### Which share of Ga replaced by Sc gives ZnGa2O4 (spinel) the desired mean nearest-neighbour distance

We ask at which share of Ga replaced by Sc the mean nearest-neighbour distance of ZnGa2O4 (spinel) reaches 1.9684 Å, within 0.0030 Å. r2SCAN+D3(BJ) calculations in the unnamed plane-wave code answer this. Calculations are available only at 0, 25, 50, 75 and 100 %.

At 25 %, the result is 1.9830 Å. This is too high. One run does not show which way to go. A second run at 0 % gives 1.9698 Å. The target is reached within the tolerance. In total, two runs were made.